The goal is a maximum zone-centre phonon frequency without LO shift of 636.2 cm⁻¹, within 0.5 cm⁻¹, for ZrO2 (P4_2/nmc), and the setting we vary is the strain along [110] under uniaxial stress. All runs use PBEsol in VASP. Only the settings 0, +1, +2 and +3 % are available for runs, so the search is limited to these.

Starting from 0 %, the result is 641.5 cm⁻¹. The first run used the setting at the very end of the range, and its result came out too high. That leaves only the settings on one side of it, so the next run used +1 %, which gave 638.9 cm⁻¹.

A straight line through the last two runs reaches the target at about +2.0 %. The nearest available setting is +2 %, and it gives 635.9 cm⁻¹. With that, the result sits within the tolerance of the target, and the search closes after three runs.